Locating a wanted change in volume per atom among potassium-doped crystals

Among 14 potassium-doped crystals, the aim is to find a crystal with a change in volume per atom of 5.291 %, within 0.300 %. The calculations use PBEsol in the unnamed code and treat one candidate at a time. Values of the distance to the site's neighbours for all candidates come from earlier calculations and are shown here.

| candidate | crystal structure | defect | mean distance to neighbours (Å) |
|---|---|---|---|
| SrSc2O4 | Cmcm | K-doped, cell of 42 atoms | 2.599 |
| SrMoO4 | I4_1/a | K-doped, cell of 48 atoms | 2.685 |
| Ba4Ti2PtO10 | Cmce | K-doped, cell of 34 atoms | 2.896 |
| MoP | WC type | K-doped, cell of 36 atoms | 2.599 |
| TiO2 | I4_1/amd | K-doped, cell of 30 atoms | 2.564 |
| BaAgBi | P6_3/mmc | K-doped, cell of 24 atoms | 3.667 |
| Ba3Al3Ga2 | P6_3/mmc | K-doped, cell of 32 atoms | 3.522 |
| LiNbO3 | R-3 | K-doped, cell of 40 atoms | 2.466 |
| BaSi2 | P6/mmm | K-doped, cell of 36 atoms | 3.460 |
| BaBiO3 | C2/m | K-doped, cell of 30 atoms | 2.907 |
| CsMn2P2 | I4/mmm | K-doped, cell of 25 atoms | 3.771 |
| SrCuO2 | Cmcm | K-doped, cell of 32 atoms | 2.712 |
| SrPt3P | P4/nmm | K-doped, cell of 30 atoms | 3.258 |
| SrO2 | Cmcm | K-doped, cell of 36 atoms | 2.644 |

Since earlier results for potassium-doped crystals show that those with a larger distance to the site's neighbours mostly have a smaller change in volume per atom, the distance to the site's neighbours of each candidate offered a guide to where its change in volume per atom would lie. K-doped SrO2 is calculated first. Its change in volume per atom is 1.258 %. This is below the target, and K-doped LiNbO3 is chosen next for its smaller distance to the site's neighbours of 2.466 Å. It yields 5.452 %. This is the crystal sought, since its result meets the target of 5.291 %.